## The biaxial strain in the (11-20) plane at which HfNb2CN2 (P3m1) reaches a chosen strain normal to the plane

For HfNb2CN2 (P3m1), the aim was to find the biaxial strain in the (11-20) plane at which the strain normal to the plane reaches 1.49 %, to within 0.20 %. The calculations were made with PBEsol in VASP. The calculations can only be carried out at -2, -1, +1 and +2 %, so the answer is limited to these settings.

The calculation at +2 %, the first of the series, gave -1.50 %. With the result too low, I relied on the fact that a crystal that is stretched in a plane usually gets thinner across it. That points towards +1 %, which gave -0.75 %. Drawing a straight line through the last two results, one arrives at about -2.0 %. The closest setting available is -2 %, and it gave 1.53 %. As this is within the tolerance, no further runs were needed. The search took three runs in total.